# A crystal with the chosen defect formation energy among aluminium vacancies

Among 12 aluminium vacancies, which one reaches a defect formation energy of 11.2 eV, to within 0.4 eV? Candidates are calculated one by one with PBE in VASP.

Earlier calculations already give the outward shift of the neighbours for every candidate. These values are collected in the following table.

| candidate | crystal structure | defect | mean outward shift of neighbours (Å) |
|---|---|---|---|
| GaAl3As4 | P2/m | Al vacancy (site 1 of 3), cell of 31 atoms | 0.00 |
| AlP | zinc blende | Al vacancy, cell of 53 atoms | 0.00 |
| AlInO3 | C2/m | Al vacancy, cell of 29 atoms | 0.17 |
| Zn2Al3InO8 | Cm | Al vacancy (site 1 of 3), cell of 27 atoms | 0.19 |
| NbAlO4 | Cmmm | Al vacancy, +2% biaxial strain in the (001) plane, cell of 23 atoms | 0.23 |
| Al3Ag | P4/mmm | Al vacancy (next to 12 Al), −1% biaxial strain in the (001) plane, cell of 31 atoms | -0.04 |
| Ti4Al2CN | P-3m1 | Al vacancy, cell of 31 atoms | 0.00 |
| Ca4Al6SO12 | I-43m | Al vacancy, cell of 45 atoms | 0.08 |
| ScAlInN3 | P3m1 | Al vacancy, cell of 23 atoms | 0.15 |
| Al3PN2 | P3m1 | Al vacancy (site 3 of 6), cell of 35 atoms | 0.46 |
| Al4SbAsP2 | P-42m | Al vacancy, cell of 31 atoms | -0.23 |
| Al2NiCu | P4/mmm | Al vacancy, cell of 31 atoms | -0.04 |

Among aluminium vacancies, the outward shift of the neighbours and the defect formation energy have mostly risen together in earlier results: where the outward shift of the neighbours is larger, the defect formation energy is usually higher. The search uses this as a guide.

The first candidate is the Al vacancy in Ti4Al2CN, and its defect formation energy comes out as 3.0 eV.

Below target. The next choice is the Al vacancy in Zn2Al3InO8, with a larger outward shift of the neighbours of 0.19 Å, giving 11.0 eV.

So this is the crystal that fits the target of 11.2 eV. The search ends after two runs.